Find the biaxial strain in the (001) plane for which the minimum direct gap of MgF2 (rutile) equals 6.997 eV, within 0.010 eV. The calculations use PBEsol and run in GPAW. The runs can be done at -3, -2, -1 and 0 %. No other settings are possible.

Start with 0 %. The calculation returns 6.871 eV. The first run used a setting at one end of the range, and its value is too low. Only settings on one side remain. The next run uses -2 %. It gives 7.002 eV. This meets the target of 6.997 eV within the tolerance. The search took two runs.